**Shear strain between [100] and [001] needed to reach a target mean nearest-neighbour distance for Ba2TiTaO6 (P4/mmm)**

At which shear strain between [100] and [001] does the mean nearest-neighbour distance of Ba2TiTaO6 (P4/mmm) reach 2.182 Å, within 0.001 Å? Calculations with PBE in VASP 6.6.1 answer this. At settings other than 0, +1.12, +2.25 and +3.38 %, no runs can be done.

A first calculation at 0 % returns 2.191 Å.
Starting from an extreme setting gave a value that was too high. That leaves settings on one side only, and +1.12 % comes next, with a result of 2.187 Å.
A straight line through the last two runs reaches the target at about +2.5 %. The nearest available setting, +2.25 %, gives 2.184 Å.
From the last two results, a straight line suggests roughly +3.0 %. The nearest choice is +3.38 %, which gives 2.182 Å.
The target of 2.182 Å is met within the tolerance, and the search is complete after four runs.